**The pressure at which Zr2Hf2CN3 (P3m1) reaches a target mean nearest-neighbour distance**

The aim was to find the pressure that brings the mean nearest-neighbour distance of Zr2Hf2CN3 (P3m1) to 2.2665 Å, within 0.0009 Å. The calculations used PET-OMat-S in UPET 0.3.1. Runs can be performed at 0, 1.5, 3 and 4.5 GPa, and at no other setting.

The starting point was 1.5 GPa, which gave 2.2735 Å.

So far the result is too high. It is known that pressure usually brings the atoms closer together. The search therefore moves to 4.5 GPa. There the value is 2.2647 Å.

The target lies between the results at 1.5 GPa and 4.5 GPa, so the next run was at 3 GPa, between them. It gave 2.2691 Å.

No available setting meets the tolerance. The results for 3 GPa and 4.5 GPa, two adjacent settings, lie on either side of 2.2665 Å. The better of these is 4.5 GPa, giving 2.2647 Å. Interpolating linearly between them, the target would be reached at about 3.9 GPa.

The table that follows reports each run in the order of calculation.

```
pressure (GPa)  mean nearest-neighbour distance (Å)
1.5                                          2.2735
4.5                                          2.2647
3                                            2.2691
```